At which thickness of a film with (100) faces does GaAlN2 (P-4m2) have a minimum direct gap of 2.157 eV, within 0.030 eV? To be answered by PBEsol calculations in Quantum ESPRESSO 7.5. Runs are available only at 4.7, 7.9, 11 and 14.1 Å.

Start at 4.7 Å. Result: 1.557 eV. Result of the first run is below the target. That run already sat at the limit of the range, so the search can only move one way. 11 Å gives 2.229 eV. The results at 4.7 Å and 11 Å enclose the target, so 7.9 Å is next. Result: 2.165 eV. This is within the tolerance around the target of 2.157 eV, so the search ends here after three runs.